CdTe (zinc blende): steering its volume per atom with the strain along [111] under uniaxial stress

Which strain along [111] under uniaxial stress brings the volume per atom of CdTe (zinc blende) to 34.254 Å³, give or take 0.020 Å³? Runs with bond-order in LAMMPS 22 Jul 2025 settle it. The available runs cover -1, -0.5, 0, +0.5 and +1 % and nothing in between.

The first run, at 0 %, gives 34.089 Å³.

The value so far is too low. Since stretching a crystal usually gives it more volume, the next setting to try is +1 %, which gives 34.243 Å³. With 34.243 Å³ at +1 %, the target is reached, after two runs.